Using SevenNet-0 in SevenNet 0.13.0, we search for the strain along [11-20] under uniaxial stress that gives AlNi2 (P-3m1) a volume per atom of 11.647 Å³, within 0.008 Å³. Only the settings 0, +1.5, +3 and +4.5 % were available for the calculations.

The first run, at 0 %, gives 11.555 Å³.
The value so far is too low. Since stretching a crystal usually gives it more volume, the next setting should lie on the side that corrects this, so we try +3 %, which gives 11.650 Å³.
With this result inside the tolerance, we can stop the search.